Selecting the pressure for a given change in volume per atom in Ge2PbC (P3m1)

The question considered here is which pressure brings the change in volume per atom of Ge2PbC (P3m1) to −2.244 %, to within 0.080 %. It is answered by calculations in GPAW 26.7.0 with LDA. Runs were possible at 0.5, 1, 1.5 and 2 GPa only, and the discussion below is confined to these settings.

As a starting point, the calculation at 1.5 GPa gives −1.742 %.

This value is above the target, and a single run does not reveal in which direction the setting should change. A second calculation is therefore made at 0.5 GPa, giving −0.578 %.

Linear estimation from the two latest runs suggests a setting of about 1.93 GPa. The nearest available choice, 2 GPa, is calculated next and yields −2.259 %.

The result agrees with the target of −2.244 % to within the tolerance, so no further runs are required.

For reference, the following table lists every run in the sequence in which it was performed.

\begin{tabular}{lr}
\hline
pressure (GPa) & change in volume (\%) \\
\hline
1.5 & -1.742 \\
0.5 & -0.578 \\
2 & -2.259 \\
\hline
\end{tabular}